**Target formation energy of Ta4WC5 (Immm): scan over share of Ta replaced by Hf**

We searched for the share of Ta replaced by Hf that brought the formation energy of Ta4WC5 (Immm) to -0.58 eV/atom, within 0.01 eV/atom, using PBEsol calculations in GPAW. Runs could be carried out only at 0, 25, 50, 75 and 100 %.

Starting at 50 %, the calculation returned -0.66 eV/atom. Because the value was too low and one run could not tell the direction, the next run was placed at 75 %. It gave -0.73 eV/atom.

A linear estimate from the last two runs put the target at about 21 %, so we ran at 25 %, the closest setting available. It gave -0.58 eV/atom. This met the requirement, and no further runs were made.

The table below lists all runs described above, in the order in which they were made.

```json
[
  {"share replaced (%)": 50, "formation energy (eV/atom)": -0.66},
  {"share replaced (%)": 75, "formation energy (eV/atom)": -0.73},
  {"share replaced (%)": 25, "formation energy (eV/atom)": -0.58}
]
```